Which of 9 crystals of the CsCl type has a maximum zone-centre phonon frequency without LO shift of 78.54 cm⁻¹, to within 10.00 cm⁻¹? To answer this, the maximum zone-centre phonon frequency without LO shift is calculated with PBE+D3(BJ) in VASP 6.6.1 for one candidate at a time. Previous calculations supply the following values of the volume per atom for the candidates.

| candidate | volume per atom (Å³) |
|---|---|
| SrHg | 30.7 |
| CsCl | 35.3 |
| LiAg | 14.6 |
| LuAu | 21.3 |
| CsH | 27.2 |
| KBr | 30.8 |
| RbBr | 34.7 |
| CdAg | 18.4 |
| CsAu | 38.3 |

The choice is guided by a trend in earlier results for crystals of the CsCl type: those with a larger volume per atom mostly show a lower maximum zone-centre phonon frequency without LO shift.

The first candidate is SrHg, for which the maximum zone-centre phonon frequency without LO shift comes out as 91.77 cm⁻¹. To lower the result, the search moves to a larger volume per atom, selecting KBr (30.8 Å³). The value obtained is 95.19 cm⁻¹. With KBr, the result moves away from the target, in contrast to what the rule of thumb suggests. Since the volume per atom is clearly not decisive by itself, the search is continued. Since the value exceeds the target, the next candidate should have a larger volume per atom. The choice falls on RbBr (34.7 Å³), which gives 77.06 cm⁻¹. Accordingly, this is the crystal that was looked for, and no further candidates need be examined.